Out of 11 crystals of three elements, I looked for one with a density of 5.819 g/cm³, within 0.200 g/cm³. Each candidate was calculated in turn using WC in SIESTA. The mean atomic mass was already available for all the candidates and is listed below.

| candidate | mean atomic mass (u) |
|---|---|
| In2AsP (P-4m2) | 83.88 |
| CoNi2Sn (F-43m) | 73.76 |
| KInS2 (I4/mcm) | 54.51 |
| Ti2NiMo (P4/mmm) | 62.59 |
| NaAgAs (P6_3/mmc) | 68.59 |
| Li2As2C (I4/mmm) | 35.15 |
| MoSnS4 (Imma) | 57.15 |
| ZrSiO4 (I4_1/amd) | 30.55 |
| Hf3Ta5N8 (Amm2) | 97.02 |
| MgCdTe2 (R3m) | 97.98 |
| CaSnO3 (cubic perovskite) | 41.36 |

In earlier results for crystals of three elements, the mean atomic mass and the density mostly rise together, with a higher mean atomic mass going with a higher density, and this guided the choice. For the first candidate, KInS2, the density is 3.629 g/cm³. The result falls short of the target, so NaAgAs was chosen for its higher mean atomic mass (68.59 u). It gives 5.947 g/cm³. As this falls within the tolerance, this crystal is the one sought, and no further crystals were examined.